A search through crystals of three elements for a wanted minimum direct gap

Which of 12 crystals of three elements has a minimum direct gap of 5.42 eV, within 0.20 eV? To answer this, the minimum direct gap was calculated one candidate at a time using r2SCAN in the unnamed code.

The following table summarises the mean nearest-neighbour distance of each candidate as known from earlier calculations.

| candidate | structure | mean nearest-neighbour distance (Å) |
|---|---|---|
| SnSiO4 | F-43m | 1.6572 |
| ZnSnAs2 | I-42d | 2.5052 |
| SrPbO3 | I4/mcm | 2.2456 |
| Li2SnF6 | P321 | 1.9607 |
| ScPO4 | I4_1/amd | 1.6411 |
| ScGa3C3 | P6_3/mmc | 2.0875 |
| BaSO4 | Cmcm | 1.6868 |
| Si4GeC5 | P3m1 | 1.8934 |
| SrSnO3 | Pnma | 2.1516 |
| NaTaO3 | cubic perovskite | 2.1356 |
| TiSiO4 | F-43m | 1.6481 |
| Li2SiF6 | P321 | 1.7509 |

Earlier results for crystals of three elements show that those with a larger mean nearest-neighbour distance mostly have a smaller minimum direct gap, and this trend was used to guide the choice of candidates.

The first candidate is TiSiO4, whose minimum direct gap comes out as 4.79 eV.

Since the result is too low, I chose a crystal with a smaller mean nearest-neighbour distance next, namely ScPO4 (1.6411 Å), and it gives 5.42 eV.

This value is sufficiently close to the target, so this crystal is the one the search was aiming for.